The question addressed here is which of 10 crystals of four elements reaches a band gap of 0.659 eV, with a tolerance of 0.080 eV. It is answered by calculating the band gap with revPBE in PySCF 2.15.1, candidate by candidate. All structures used here were previously relaxed with PBEsol.

The mean atomic mass of each candidate is already known and is listed below.

| candidate | structure | mean atomic mass (u) |
|---|---|---|
| K10Au2AsP3 | P3m1 | 60 |
| AlGa2BP4 | Pm | 38 |
| KTi2BiO6 | P4/mmm | 44 |
| Hf3ZnGa3Co2 | P-6 | 103 |
| BaSrTi2O6 | P4/mmm | 42 |
| GePbTeS | Pmm2 | 110 |
| Ba2ZnTeO6 | Fm-3m | 56 |
| CsLaMoO5 | P4/nmm | 56 |
| Ba2FeTeO6 | Fm-3m | 55 |
| AlGaIn2Sb4 | P-4m2 | 102 |

Earlier results for crystals of four elements show that those with a higher mean atomic mass mostly have a smaller band gap. This trend guides the choice of the next candidate.

The search begins with KTi2BiO6, for which the calculated band gap is 1.917 eV. That is too high, so the next candidate has a higher mean atomic mass: K10Au2AsP3, at 60 u. It gives 0.690 eV. The deviation from the target is within the tolerance, which identifies this crystal as the one sought.